**Finding the strain along [100] under uniaxial stress that gives Si2GeN4 (Pm) a chosen minimum direct gap**

For Si2GeN4 (Pm), the task is to find the strain along [100] under uniaxial stress at which the minimum direct gap equals 3.793 eV to within 0.001 eV. The runs below are PBEsol calculations done in VASP 6.6.1. Calculations are available at -1.6, -0.8, 0, +0.8 and +1.6 % and at no other settings.

As a starting point, we take 0 %. The result is 3.777 eV. We are below the target, but one run cannot tell us the direction. A second run at −1.6 % gives 3.796 eV. The target is bracketed by the runs at −1.6 % and 0 %. A run at −0.8 %, in between, gives 3.793 eV. This is within the tolerance, so the search ends after three runs.

The runs discussed above are gathered in the following table, listed in the order they were carried out.

```
strain (%)  minimum direct gap (eV)
0                             3.777
−1.6                          3.796
−0.8                          3.793
```